Adjusting biaxial strain in the (001) plane to reach a target minimum direct gap in MgZnS2 (P-4m2)

Calculations with WC in FLEUR are used to find at which biaxial strain in the (001) plane the minimum direct gap of MgZnS2 (P-4m2) equals 2.470 eV, within 0.006 eV. The calculations start from structures that had already been relaxed with PBEsol. Calculations are available only at -0.75, 0, +0.75 and +1.5 %.

The calculation at +1.5 %, the first in the series, gives 2.407 eV. At the first setting, which lies at the edge of the range, the value was too low. The search continues on the only side left, with +0.75 %, and the result is 2.469 eV. This meets the target of 2.470 eV within the tolerance, which ends the search.